The question is at which pressure the minimum direct gap of Rb2AgPO4 (P2_1/m) comes to 5.009 eV to within 0.020 eV. It is answered by calculations with PBE0@PBE in GPAW 26.7.0. Geometries were taken from a prior relaxation with PBEsol. The protocol allows calculations at 0, 3, 6 and 9 GPa and at no intermediate or further settings.

An initial run at 0 GPa returns 4.807 eV.

Since the result at the extreme setting was already too low, the search continues on the one remaining side with 6 GPa, which gives 5.157 eV.

Drawing a straight line through the two latest results puts the target near 3.5 GPa, so the next run is at 3 GPa. It gives 4.998 eV.

This meets the target of 5.009 eV within the tolerance, and the search stops here.